This search looks for the share of Br replaced by Cl that brings the band gap of CsPbBr3 (Pnma) to 3.01 eV (tolerance 0.02 eV). Calculations use PBEsol in VASP 6.6.1. The available settings are limited to 0, 8.3, 66.7, 91.7 and 100 %, and the answer must be sought among these.

The first run, at 100 %, gives 3.17 eV.

Since the first run already used an extreme setting and its value was too high, the search can only move one way. 66.7 % is next and gives 3.00 eV. That matches 3.01 eV within the tolerance. Search finished.